Identifying a crystal with a given electron affinity among films that contain aluminium

For 13 films that contain aluminium, the electron affinity is computed candidate by candidate with HSE06 in VASP until one reaches 2.68 eV within 0.08 eV. The calculations used structures relaxed at the PBE level.

From earlier calculations, the candidates have the following band gaps:

| candidate | crystal structure | film | band gap (eV) |
|---|---|---|---|
| Al3Sb2P(100) | I-4m2 | 8.5 Å | 1.33 |
| AlCuS2(110) | I-42d | 9.4 Å | 2.58 |
| ScAl2N3(10-10) | P-3m1 | 9.1 Å | 2.22 |
| AlInSbAs(11-20) | R3m | 4.4 Å | 2.14 |
| Al5AsP4(100) | I-4 | 17.6 Å | 1.15 |
| Al3As2P(11-20) | P3m1 | 8.0 Å | 1.91 |
| Al2Ga2InAs5(010) | Cm | 6.2 Å | 0.99 |
| Al2CS(11-20) | R3m | 8.6 Å | 1.33 |
| AlB3N4(11-20) | P3m1 | 5.4 Å | 3.67 |
| AlIn4As5(010) | Cm | 6.5 Å | 1.10 |
| AlGa2SbP2(11-20) | P3m1 | 6.1 Å | 0.88 |
| Lu2Sc4Al3N9(10-10) | – | 8 Å, Lu at the surface | 1.22 |
| Al2TeC(11-20) | – | 7 Å, Te at the surface | 1.50 |

For films that contain aluminium, a smaller electron affinity is mostly found together with a larger band gap, according to earlier results. Candidates are chosen accordingly.

For AlCuS2(110), the first candidate, the calculated electron affinity is 3.85 eV.

Since the result is too high, the next candidate has a larger band gap. AlB3N4(11-20), with 3.67 eV, gives 2.64 eV.

As this result lies within tolerance of the target value, this crystal is the one sought.